The question is at which biaxial strain in the (111) plane the volume per atom of CdS (zinc blende) reaches 26.10 Å³, to within 0.05 Å³. Calculations with the unnamed code at the PBE level are used to answer it. Calculations are, however, available only at -0.75, 0, +0.75 and +1.5 %, so the answer must be drawn from these settings alone.

The first run, at 0 %, gives 26.02 Å³. Because stretching a crystal usually gives it more volume, a value that is too low indicates which side of the range to explore. The next run, at +1.5 %, yields 26.48 Å³. As the target is bracketed by 0 % and +1.5 %, the next point is taken at +0.75 %, within that interval, giving 26.25 Å³. The search ends without success. Settings 0 % and +0.75 % are adjacent and bracket the target of 26.10 Å³, yet both results fall outside the tolerance. Of these, 0 % comes closest, giving 26.02 Å³, and a straight line between the two results would meet the target at roughly +0.26 %.